## Selecting a crystal with a target density of states near the Fermi level from crystals of space group P2/m

To identify a crystal with a density of states near the Fermi level of 1.2 states/eV per atom (tolerance 0.1 states/eV per atom) among 8 crystals of space group P2/m, LAK calculations were run in VASP for one candidate at a time. The search was guided by the known mean atomic mass of each candidate, given in the table below.

| candidate | mean atomic mass (u) |
|---|---|
| HfTiNb2N4 | 58.5 |
| Al3Pt | 69.0 |
| PtIr3 | 192.9 |
| NiIrRu2 | 113.3 |
| Ni3Pt | 92.8 |
| ZrTiSi2 | 48.8 |
| AlSbP2Cl2 | 46.9 |
| ZrHf2TiN4 | 69.0 |

Among crystals of space group P2/m, earlier results showed that the density of states near the Fermi level was mostly higher where the mean atomic mass was higher, and candidates were chosen accordingly. Starting with ZrTiSi2, we obtained 0.5 states/eV per atom. As the last result was too low, the search moved to a higher mean atomic mass and took NiIrRu2 (113.3 u), giving 1.2 states/eV per atom. This value agreed with the target of 1.2 states/eV per atom within the tolerance, and the crystal was taken as the one sought.